## Finding a given density within crystals of three elements

One at a time, 10 crystals of three elements are calculated with PET-OMAD-S in UPET 0.3.1 until one reaches a density of 11.0 g/cm³, within 0.3 g/cm³. The candidates and their known mean atomic masses:

| candidate | mean atomic mass (u) |
|---|---|
| CoNiSi2 (Pmc2_1) | 43.45 |
| MgPb2S3 (Pmn2_1) | 89.15 |
| Ta5WN6 (Pmm2) | 97.72 |
| Ga2SbP (Cm) | 73.05 |
| Ta3MoO6 (R3) | 73.48 |
| Tl2PbSe3 (C2/m) | 142.15 |
| Y2AlSi2 (Immm) | 52.19 |
| Si10GeSn (Cm) | 39.35 |
| MgZn3Se4 (P3m1) | 67.04 |
| AlGa3Bi4 (R3m) | 134.01 |

Earlier results for crystals of three elements show that a higher mean atomic mass mostly goes with a higher density. This guides the choice.

The first run, on Ta5WN6, yields 15.4 g/cm³.

Above the target. Next is Y2AlSi2, whose mean atomic mass is lower at 52.19 u, giving 4.4 g/cm³.

A straight line through the last two results puts the target at a mean atomic mass of about 79.51 u. Of the remaining candidates, Ta3MoO6 comes nearest, at 73.48 u, and gives 11.0 g/cm³.

That matches the target of 11.0 g/cm³, so this is the crystal sought. The search ends after three runs.